Which of 9 crystals that contain aluminium has a transverse speed of sound of 1.26 km/s, within 0.06 km/s? We calculate the transverse speed of sound one candidate at a time with PET-OMat-S in UPET 0.3.1.

The table below lists the mean nearest-neighbour distance for each candidate, taken from earlier calculations.

| candidate | mean nearest-neighbour distance (Å) |
|---|---|
| ThAl8Fe4 (I4/mmm) | 2.613 |
| AlTlAsP (Cc) | 2.477 |
| Al3NiPtRu (C2/m) | 2.569 |
| Al6CoPtRh4 (P4/mmm) | 2.579 |
| AlGa2PN2 (I-4m2) | 2.038 |
| Al2AgPdSn2 (P-6m2) | 2.728 |
| NbCr2AlS6 (R3) | 2.395 |
| Al2Ni (antifluorite) | 2.458 |
| Al4SbAs2P (Cmmm) | 2.605 |

We choose candidates with one rule in mind: in earlier results for crystals that contain aluminium, those with a larger mean nearest-neighbour distance mostly had a lower transverse speed of sound.

For NbCr2AlS6, the first crystal calculated, the transverse speed of sound is 3.52 km/s. The last value is too high. A larger mean nearest-neighbour distance points to Al2AgPdSn2, at 2.728 Å, which gives 1.27 km/s. This is the crystal we were looking for, so the search ends here.